At which biaxial strain in the (0001) plane does the mean nearest-neighbour distance of GaIn3Se2S2 (P3m1) reach 2.546 Å, within 0.002 Å? We answer this with calculations using MACE-MPA-0+D3(BJ) in MACE. Runs can be done at -1.5, 0, +1.5 and +3 %, and at no other setting.

The first run, at +3 %, gives 2.589 Å. At this point the result is too high. It is known that stretching a crystal usually moves its atoms apart. Applying this, the next setting is 0 %, and the run gives 2.559 Å. A linear estimate from the last two runs puts the target near -1.3 %. We use the closest available setting, -1.5 %. It gives 2.545 Å. No further runs are needed, because this value is within the tolerance. In total, the search took three runs.